Here's the question. At what biaxial strain in the (001) plane does the in-plane stress of Ta (bcc) reach -2.11 GPa, within 0.50 GPa? We answer it with spline MEAM calculations in LAMMPS 22 Jul 2025. The choices are -2, -1, +1 and +2 %. Those are the only settings we can run.

We start at -2 %. That gives -5.39 GPa. Our value is too low. Because more stretching needs more tensile stress, the next step is -1 %. It gives -2.44 GPa. This one is within the tolerance. So we are finished. It took two runs.